Using PBE in VASP 6.6.1, we look for the share of Cd replaced by Mg at which the lattice parameter c of Cd6Te3Se2S (Cm) comes to 10.5749 Å, with a tolerance of 0.0200 Å. For this question, the available settings are 0, 16.7, 66.7, 83.3 and 100 %, and we cannot compute any values in between.

At 100 %, our first run yields 10.4261 Å. I start at one end of the range, and the result falls short. This leaves settings on one side only. With 83.3 %, the value becomes 10.4837 Å.

Drawing a straight line through the last two results, we place the target at about 57 %. At 66.7 %, the nearest setting we can use, the result is 10.5325 Å. The last step goes in the right direction but not far enough, so we move on to 16.7 %. This gives 10.6498 Å. The search ends here without a setting that works. Between 16.7 % and 66.7 % the result crosses 10.5749 Å, but both values fall outside the tolerance. Of the two, 66.7 % comes closest with 10.5325 Å. A straight line between them hits the target at roughly 49 %.

To keep track of the steps, the table below sets out every run in the order in which it happens.

```
share replaced (%)    c (Å)
100                 10.4261
83.3                10.4837
66.7                10.5325
16.7                10.6498
```